**Screening crystals that contain sulfur for a target entropy at 298 K**

Which of 11 crystals that contain sulfur has an entropy at 298 K of 37.08 J/(K·mol of atoms), within 0.70 J/(K·mol of atoms)? We calculate the entropy at 298 K for one candidate at a time with PET-OMAD-S in UPET.

Earlier calculations provide the volume per atom for all candidates, as listed here.

```json
[
  {"candidate": "Pb3Te2S (P-3m1)", "volume per atom (Å³)": 30.7},
  {"candidate": "Zn4SO3 (P-43m)", "volume per atom (Å³)": 13.4},
  {"candidate": "CdZnS2 (R3m)", "volume per atom (Å³)": 21.9},
  {"candidate": "Cd2TeS (Cm)", "volume per atom (Å³)": 29.2},
  {"candidate": "BeCd2Te2S (I-4m2)", "volume per atom (Å³)": 26.7},
  {"candidate": "K2S (antifluorite)", "volume per atom (Å³)": 32.9},
  {"candidate": "ZnCd2S3 (P3m1)", "volume per atom (Å³)": 22.8},
  {"candidate": "CuS2 (Pa-3)", "volume per atom (Å³)": 15.5},
  {"candidate": "Be2SeS (P-4m2)", "volume per atom (Å³)": 15.5},
  {"candidate": "Y3ScS4 (Pm-3m)", "volume per atom (Å³)": 19.6},
  {"candidate": "Na8Se3S (Pm-3m)", "volume per atom (Å³)": 25.2}
]
```

The choice follows a trend seen in earlier results for crystals that contain sulfur. When the volume per atom is larger, the entropy at 298 K is mostly higher too.

The first candidate is CdZnS2. Its entropy at 298 K comes out as 32.78 J/(K·mol of atoms). The result is below the target. Next is Na8Se3S, whose volume per atom is larger, at 25.2 Å³. It gives 36.51 J/(K·mol of atoms). This is the crystal the search looked for.